The question here: at what biaxial strain in the (001) plane does the minimum direct gap of InP (zinc blende) reach 0.327 eV, within 0.004 eV? We answer it with PBEsol+SOC calculations in FLEUR. Before these calculations, the crystal structures were relaxed with a different method, PBE. Calculations can be done at -2, -1, 0 and +1 % and at no other settings.

A first run at 0 % comes out at 0.317 eV. The value is too low, and one run alone does not show the direction, so we add a run at +1 %. Result: 0.222 eV.

The value moved away from the target, so the next run is at -1 %, in the opposite direction, giving 0.335 eV. So the search ends without a match. Between -1 % and 0 % the result crosses 0.327 eV, yet both results miss the tolerance. We report -1 %, which gives 0.335 eV, as the closest. A linear estimate puts the target at about -0.6 %.